Band gap of ScAl2GaO6 (R3) as a function of biaxial strain in the (0001) plane

Using r2SCAN in VASP, runs at several settings of the biaxial strain in the (0001) plane are made until the band gap of ScAl2GaO6 (R3) lies within 0.1 eV of 3.9 eV. Before these calculations, all structures had been relaxed with PBE. Calculations are available only at 0, +1.5, +3 and +4.5 %.

The first run, at 0 %, gives 4.9 eV.

The value from the first run, at the end of the range, is too high. The search therefore continues on the one remaining side with +3 %, which yields 4.2 eV.

Drawing a straight line through the last two results gives about +4.3 % for the target. We use +4.5 %, the nearest available setting, and obtain 3.9 eV.

This meets the target of 3.9 eV within the tolerance, and no further runs are needed.